Target: a volume per atom of 11.088 Å³ ± 0.010 Å³ for NaPN2 (I-42d). Parameter varied: biaxial strain in the (001) plane. Method: PBE, SIESTA 5.4.2. The available settings are limited to -2.4, -1.6, -0.8 and 0 %, and each run uses one of these.

At 0 % the first result is 11.155 Å³.

At this stage the result is too high, and stretching a crystal usually gives it more volume. Setting -1.6 % is therefore run next. It gives 11.019 Å³.

On a linear estimate the target lies at about -0.79 %. Of the settings available, -0.8 % is nearest. It gives 11.088 Å³.

This is within the tolerance, and the search ends.

Each of the runs described is set out in the table that follows, in the order performed.

\begin{tabular}{lr}
\hline
strain (\%) & volume per atom (Å³) \\
\hline
0 & 11.155 \\
-1.6 & 11.019 \\
-0.8 & 11.088 \\
\hline
\end{tabular}